**Looking through crystals of space group P4/mmm for a crystal with a given density**

Which of 10 crystals of space group P4/mmm has a density of 10.4 g/cm³, within 0.3 g/cm³? We calculate the density one candidate at a time with r2SCAN in VASP.

Below, each candidate is listed with its mean atomic mass, which we already know.

```
candidate,mean atomic mass (u)
Ca2Co2O5,31
Nb6PtRh,107
Ba2LaVCu2O8,51
CdHgO2,86
Sc2AsP,49
Zr3Pd5,101
MgZn3P2S,45
TlPd5As,116
CuPbTe2,131
BaNa2NCl,47
```

We let earlier results for crystals of space group P4/mmm guide the choice. In those, the ones with a higher mean atomic mass mostly have a higher density. The first candidate is Sc2AsP, with a density of 4.1 g/cm³. Too low. We move to TlPd5As, whose mean atomic mass is higher at 116 u, and get 11.6 g/cm³. From a straight line through the last two points, the target should sit at a mean atomic mass of about 105 u. Nb6PtRh, at 107 u, is the closest one left and gives 10.4 g/cm³. This is close enough, so the search ends with this crystal after three runs.